Search among crystals of space group P4/nmm that contain antimony for a chosen minimum direct gap

This section describes a search among 9 crystals of space group P4/nmm that contain antimony for a minimum direct gap of 0.429 eV, within a tolerance of 0.060 eV. Each candidate was calculated in turn with HSE06 as implemented in VASP. Before these calculations, the structures were relaxed with a different method, PBEsol. The mean atomic mass of every candidate is known in advance and is listed below.

| candidate | mean atomic mass (u) |
|---|---|
| KMnSb | 71.93 |
| NaCdSb | 85.72 |
| NaCaSb | 61.61 |
| SrZnSbF | 73.44 |
| NaMgSb | 56.35 |
| KMgSb | 61.72 |
| RbCdSb | 106.55 |
| CaZnSbF | 61.55 |
| CaLiSb | 56.26 |

In earlier results for crystals of space group P4/nmm that contain antimony, the mean atomic mass and the minimum direct gap mostly move in opposite directions, so that a higher mean atomic mass goes with a smaller minimum direct gap. We use this to pick candidates. For the first candidate, KMgSb, the calculation yields a minimum direct gap of 1.978 eV. This is too high, so the next candidate should have a higher mean atomic mass. We chose RbCdSb, with a mean atomic mass of 106.55 u, which gives 0.263 eV. Since the result is too low, we moved to a lower mean atomic mass and calculated NaCdSb (85.72 u), obtaining 0.870 eV. Taken together, the results so far and the rule that guided the search place the wanted crystal at a mean atomic mass between 85.72 u and 106.55 u. None of the candidates not yet computed falls within this interval, so the search ends here. The closest result was obtained for RbCdSb, at 0.263 eV.